# Which of the crystals of space group P31m has the wanted band gap

Which of 12 crystals of space group P31m reaches a band gap of 0.80 eV, within 0.10 eV? r2SCAN calculations in GPAW 26.7.0 test one candidate at a time. The structures were relaxed beforehand with PBEsol, a different method. Below, the mean atomic mass of each candidate, known in advance.

| candidate | mean atomic mass (u) |
|---|---|
| MgZn2O3 | 33.8 |
| Ga5InAs6 | 76.1 |
| ScAl3In2N6 | 36.6 |
| ScAl2In3N6 | 44.0 |
| Al2GaIn3N6 | 46.0 |
| Ga6AsN5 | 46.9 |
| AlGa5N6 | 38.3 |
| ScAl2B3N6 | 17.9 |
| NiBi2 | 158.9 |
| PtBi2 | 204.3 |
| Zn3Be3TeSe3S2 | 54.3 |
| Ga6As5N | 67.2 |

Earlier results for crystals of space group P31m show that a higher mean atomic mass mostly goes with a smaller band gap, which guides the choice. First candidate: MgZn2O3, with a band gap of 2.02 eV. To come down, the next choice is Ga5InAs6, whose mean atomic mass of 76.1 u is higher. It gives 0.75 eV. The result meets the target of 0.80 eV, which ends the search with this crystal.